Target: a minimum direct gap of 0.38 eV, within 0.06 eV. Candidates: 13 crystals that contain cadmium. Method: HSE03 in the unnamed plane-wave code, one candidate per run. The structures used here come from a prior relaxation with PBE.

Candidates, with their mean atomic mass as already known:

```
candidate   structure  mean atomic mass (u)
Zn3CdO4          P3m1                 46.57
CdSe         wurtzite                 95.69
SrCd2P2         P-3m1                 74.88
CdHg5S6            Pm                108.98
Li2CdGeSe4      I-42m                 64.35
SrCd2As2        P-3m1                 92.46
ZnCdO2            R3m                 52.45
MgCd2SnO4        P4mm                 53.98
CdS          wurtzite                 72.23
Cd6TeSe4S        P3m1                 95.83
Mg2ZnCdO4         R3m                 36.30
CdTe         wurtzite                120.00
CdCu2GeSe4      I-42m                 78.50
```

Previous results on crystals that contain cadmium indicate that the minimum direct gap is mostly smaller when the mean atomic mass is higher. This trend directs the search.

The search starts with ZnCdO2, which gives 1.17 eV. Above target, so the next candidate is CdCu2GeSe4, with a higher mean atomic mass of 78.50 u. It gives 0.53 eV. A straight line through the two latest results gives a mean atomic mass of about 84.61 u. SrCd2As2 comes nearest with 92.46 u, and its result is 0.67 eV. SrCd2As2 moved the value away from the target. The mean atomic mass is therefore not the only factor, and the search continues. Since the value is above the target, the search moves to a higher mean atomic mass. CdHg5S6, at 108.98 u, yields 0.40 eV. The search ends with this crystal.